## Determination of the biaxial strain in the (001) plane required for a target minimum direct gap in HfNiSi (half-Heusler)

For HfNiSi (half-Heusler), the biaxial strain in the (001) plane required to bring the minimum direct gap to 1.45 eV, within 0.01 eV, was established by a series of HSE06 calculations with VASP. The crystal structures had been relaxed beforehand with PBE. Only the settings -2.25, -1.5, -0.75 and 0 % could be sampled in the calculations.

The search was started at -1.5 %, where 1.51 eV was found. A second run at 0 % was made to determine the direction, since the first value was too high. It yielded 1.62 eV. The target is reached at about -2.32 % according to a straight line through the last two results. At -2.25 %, the closest available setting, 1.45 eV was found. The deviation from the target of 1.45 eV is smaller than the tolerance, and the search was stopped at this point.